## Search over strain along [010] under uniaxial stress for the target volume per atom of W10Si5Ge (Fmm2)

This search looks for the strain along [010] under uniaxial stress at which the volume per atom of W10Si5Ge (Fmm2) comes to 14.557 Å³, within 0.010 Å³, using PBEsol in VASP. Our setup supports runs at 0, +1.2, +2.4 and +3.6 % only.

A first run at 0 % returns 14.328 Å³. The value so far is too low. Since stretching a crystal usually gives it more volume, the search moves to +1.2 %, which gives 14.402 Å³. A linear estimate from the last two runs puts the target near +3.7 %. We run at +3.6 %, the closest available setting, and obtain 14.554 Å³. That is within the tolerance, which ends the search after three runs.